The biaxial strain in the (0001) plane is to be found at which Li2AgHF2 (P-3m1) has a density of 4.583 g/cm³, within 0.020 g/cm³. Calculations are done with PBEsol in VASP 6.6.1. Runs are restricted to the settings -3, -1.5, 0, +1.5 and +3 %.

The first run is made at 0 %. Result: 4.481 g/cm³. The value so far is too low. Since stretching a crystal usually lowers its density, −3 % was run next. It gave 4.695 g/cm³. The last two runs, joined by a straight line, point to about −1.4 %. At −1.5 %, the nearest available, 4.585 g/cm³ is obtained. The target is reached within the tolerance, and the search is stopped.